# Finding the biaxial strain in the (0001) plane that gives GaInAs2 (P3m1) the wanted in-plane stress

This entry tracks the search for the biaxial strain in the (0001) plane that brings the in-plane stress of GaInAs2 (P3m1) to 2.22 GPa, within 0.20 GPa, using r2SCAN calculations in the unnamed plane-wave code. The available runs cover -1.6, -0.8, +0.8 and +1.6 %, and nothing in between or beyond.

The search begins at -0.8 %, with a result of -1.15 GPa.

The value so far is too low. Since more stretching needs more tensile stress, the next setting to try is +1.6 %, which gives 2.10 GPa.

That is within the tolerance, so the search stops here.